At which pressure does the mean nearest-neighbour distance of ReB2 (P6_3/mmc) reach 1.9540 Å, within 0.0007 Å? We answer this with r2SCAN calculations in GPAW. Runs are only possible at the following settings: 0, 2, 4 and 8 GPa.

We start at 4 GPa, which gives 1.9469 Å. So far the value is too low. Since pressure usually brings the atoms closer together, the next run moves to the side that this points to, with 2 GPa, and gives 1.9504 Å. From a linear estimate based on the last two runs, the target lies at about -0.1 GPa. Running at 0 GPa, the nearest available setting, yields 1.9539 Å. Since this lies within the tolerance, no further runs are needed.